The question is which of 8 crystals of space group P-6m2 that contain sulfur has a density of states near the Fermi level of 0.957 states/eV per atom, within 0.020 states/eV per atom. The density of states near the Fermi level was calculated for one candidate at a time, with LDA in FLEUR MaX-R8.1. These values refer to structures relaxed beforehand with r2SCAN+D3(BJ).

Below, the candidates are listed with their mean atomic mass, known in advance.

| candidate | mean atomic mass (u) |
|---|---|
| ZrReTe2S2 | 99.5 |
| TaSnS4 | 71.3 |
| ReWSe2S2 | 98.7 |
| NbMoS4 | 52.8 |
| TiMoS4 | 45.3 |
| NbReSe2S2 | 83.5 |
| HfMoS4 | 67.1 |
| NbSnS4 | 56.6 |

The choice of the next candidate is guided by earlier results for crystals of space group P-6m2 that contain sulfur, in which a higher mean atomic mass mostly coincided with a higher density of states near the Fermi level.

The first candidate is TiMoS4, with a calculated density of states near the Fermi level of 0.280 states/eV per atom.

That is too low, so the next candidate should have a higher mean atomic mass: ZrReTe2S2, at 99.5 u. It gave 0.952 states/eV per atom.

That matches the target of 0.957 states/eV per atom, so this crystal is the one looked for.